We want a crystal with a mean nearest-neighbour distance of 2.272 Å, give or take 0.020 Å, from a set of 13 crystals that contain oxygen. Each candidate gets its own PET-OMAD-S calculation in UPET. The mean atomic mass of every candidate is already known and listed below.

| candidate | structure | mean atomic mass (u) |
|---|---|---|
| Rb2HgO2 | I4/mmm | 81 |
| MgZn2O3 | Imm2 | 34 |
| Ba2TiSnO6 | P4/mmm | 54 |
| V2ZnO6 | C2/m | 29 |
| Ba2NbInO6 | P4/mmm | 58 |
| LiV2HO6 | R3 | 21 |
| Nb2BiSbO10 | Pm | 48 |
| CoSbO3 | P4mm | 46 |
| Li4SO | P4/mmm | 13 |
| Au2IO3 | R-3m | 95 |
| B3BiO6 | C2 | 34 |
| Sr3V2O7 | I4/mmm | 40 |
| SnO2 | P6_222 | 50 |

The choice is guided by earlier results for crystals that contain oxygen. There, crystals with a higher mean atomic mass mostly had a larger mean nearest-neighbour distance.

1. The search opens with Ba2NbInO6, whose mean nearest-neighbour distance is 2.179 Å.
2. Since the result is too low, we turn to Rb2HgO2, which has a higher mean atomic mass (81 u). It gives 2.276 Å.

That fits the target of 2.272 Å. The crystal is found after two runs.